# Finding the strain along [001] under uniaxial stress at which Ba2HfO4 (I4/mmm) reaches a target density

We want to know at which strain along [001] under uniaxial stress the density of Ba2HfO4 (I4/mmm) comes to 7.212 g/cm³, allowing 0.006 g/cm³ either way. PET-OMat-S calculations in UPET will tell us. In this exercise, calculations are limited to -3, -2, -1 and 0 %.

We start at 0 % and get 7.175 g/cm³.

The current value is too low. We know that stretching a crystal usually lowers its density. That points to -1 % as the next setting, and it gives 7.213 g/cm³.

That meets the target of 7.212 g/cm³ within the tolerance, and the search ends.